**The volume per atom of Ru (fcc) as a function of biaxial strain in the (111) plane**

My aim in this section is to find the biaxial strain in the (111) plane at which Ru (fcc) attains a volume per atom of 13.788 Å³, to within 0.020 Å³. The calculations were done with rSCAN, using VASP. Calculations are available only at the following settings: -1, -0.5, 0, +0.5 and +1 %.

I started the search at 0 %, where the value comes out as 13.584 Å³. It is known that stretching a crystal usually gives it more volume. With the current value too low, this points me towards +0.5 %, where the result is 13.684 Å³. A linear estimate from the last two results places the target near +1.02 %. I therefore ran at +1 %, the closest setting available, which gives 13.784 Å³. The result falls within the tolerance, and three runs were enough to reach it.